The question was at which biaxial strain in the (001) plane the density of PbZrO3 (Amm2) comes to 7.31 g/cm³, within 0.01 g/cm³. I answered it by calculations with MACE-MPA-0 in MACE. Runs are possible only at the following settings: 0, +1, +2 and +3 %.

A first run at 0 % gave a value of 7.54 g/cm³.
It is known that stretching a crystal usually lowers its density. As the value was too high, the next run used +2 %, and the result was 7.39 g/cm³.
On a straight line through the two latest runs, the target falls at about +3.1 %. The run at +3 %, the closest available, gave 7.31 g/cm³.
The target is therefore reached at +3 %, where the value is 7.31 g/cm³. This required three runs.